### Candidates for a target surface energy among films with (11-20) faces

Objective: identify which of 15 films with (11-20) faces has a surface energy of 1.169 J/m², within 0.100 J/m². The surface energy is calculated with PBE in Quantum ESPRESSO, one candidate at a time. For each candidate, mean nearest-neighbour distance is already available from earlier calculations:

| candidate | crystal structure | film | mean nearest-neighbour distance (Å) |
|---|---|---|---|
| Al2Ga3As3P2(11-20) | R3m | 6.0 Å | 2.415 |
| ZnCd(11-20) | WC type | 7.3 Å | 2.759 |
| BeGeAsP(11-20) | R3m | 7.6 Å | 2.230 |
| In2AsP(11-20) | R3m | 4.3 Å | 2.549 |
| Ga4InAs5(11-20) | R3m | 6.2 Å | 2.497 |
| ZrRuN2(11-20) | R-3m | 5.0 Å | 2.139 |
| TaWMo(11-20) | P3m1 | 4.5 Å | 2.593 |
| Ca2NF(11-20) | R-3m | 7.1 Å | 2.293 |
| Zr2CS(11-20) | P6_3/mmc | 3.4 Å | 2.265 |
| AlInP2(11-20) | R3m | 8.1 Å | 2.404 |
| CrAgS2(11-20) | R3m | 7.1 Å | 2.342 |
| MnCoGe(11-20) | P6_3/mmc | 4.1 Å | 2.476 |
| HfSiC2(11-20) | P3m1 | 6.7 Å | 1.939 |
| Nb3CN2(11-20) | P-6m2 | 7.5 Å | 2.139 |
| GaInBi2(11-20) | P3m1 | 9.4 Å | 2.817 |

Within films with (11-20) faces, earlier results link a larger mean nearest-neighbour distance to a lower surface energy in most cases. The selection relies on this.

First run: Zr2CS(11-20), giving 1.725 J/m². The result is above the target, so the next candidate has a larger mean nearest-neighbour distance: AlInP2(11-20), at 2.404 Å. It gives 0.667 J/m². A straight line through the last two results places the target at a mean nearest-neighbour distance of about 2.338 Å. Of the remaining candidates, CrAgS2(11-20) is nearest, at 2.342 Å, and gives 0.592 J/m². The value for CrAgS2(11-20) is further from the target than before, which the rule of thumb does not predict. Other factors besides the mean nearest-neighbour distance apply, and the search proceeds. To raise the value, a crystal with a smaller mean nearest-neighbour distance is taken: Ca2NF(11-20), at 2.293 Å. Its result is 1.100 J/m². The target of 1.169 J/m² is met by this crystal, and the search stops here.